The target here is a minimum direct gap of 1.587 eV for As2Se3 (single layer), accepted within 0.010 eV. Runs at different values of the strain along a shortest lattice vector under uniaxial stress are calculated with GLLB-SC in GPAW until one meets it. The crystal structures used here were relaxed beforehand with LDA. Runs are available only at the following settings: -2.4, -1.2, 0, +1.2 and +2.4 %.

A first run is made at 0 %. It gives 1.452 eV. The value so far is too low, but one run gives no direction. A second run at +1.2 % gives 1.385 eV. From the last two runs, a linear estimate puts the target at about -2.4 %. The run is made at -2.4 %, the nearest available setting, and gives 1.588 eV. This meets the target: at -2.4 %, the result is 1.588 eV. In total, three runs were needed.

For reference, the following table gives each run in sequence, as it was performed.

| strain (%) | minimum direct gap (eV) |
|---|---|
| 0 | 1.452 |
| 1.2 | 1.385 |
| -2.4 | 1.588 |